### Locating the share of As replaced by N at which AlGa2In3As6 (P3m1) reaches a target lattice parameter c

This section determines the share of As replaced by N that gives AlGa2In3As6 (P3m1) a lattice parameter c of 34.99 Å, within 0.40 Å, from PET-MAD-S 1.6 calculations in UPET. The available settings are limited to 0, 25, 50, 83.3 and 100 %.

At 50 %, the first calculation yields 37.52 Å.

Since one run alone does not reveal the direction and the value is too high, we try 83.3 % next and obtain 34.88 Å. This lies within the tolerance of the target, and the search ends here.